## Longitudinal speed of sound among crystals of space group Immm

Among 10 crystals of space group Immm, a crystal with a longitudinal speed of sound within 0.10 km/s of 3.88 km/s is sought. Each candidate is calculated in turn with PET-OMat-S, using UPET. The table below lists the volume per atom of each candidate from earlier calculations.

```json
[
  {"candidate": "Y2Ni2Ge", "volume per atom (Å³)": 18.4},
  {"candidate": "Co2PtSi6", "volume per atom (Å³)": 13.9},
  {"candidate": "PdW2B2", "volume per atom (Å³)": 11.5},
  {"candidate": "In5Fe6Pb", "volume per atom (Å³)": 18.5},
  {"candidate": "Mn3Fe6SiGe2", "volume per atom (Å³)": 11.3},
  {"candidate": "Ta3NiC4", "volume per atom (Å³)": 10.4},
  {"candidate": "Ru2MoSi6", "volume per atom (Å³)": 13.5},
  {"candidate": "NbCr4N5", "volume per atom (Å³)": 9.3},
  {"candidate": "MnFeNi5Pt", "volume per atom (Å³)": 11.9},
  {"candidate": "Li4AgCl5", "volume per atom (Å³)": 18.3}
]
```

Among crystals of space group Immm, a larger volume per atom has mostly gone with a lower longitudinal speed of sound in earlier results, and the search uses this as a guide. The search begins with Ta3NiC4. Its longitudinal speed of sound is 6.13 km/s. Above the target, the search moves to a larger volume per atom and takes Li4AgCl5 (18.3 Å³). This gives 4.35 km/s. This is too high, so a crystal with a larger volume per atom is next: In5Fe6Pb, with a volume per atom of 18.5 Å³. It gives 3.88 km/s. This result lies within the tolerance, so this crystal is the one looked for.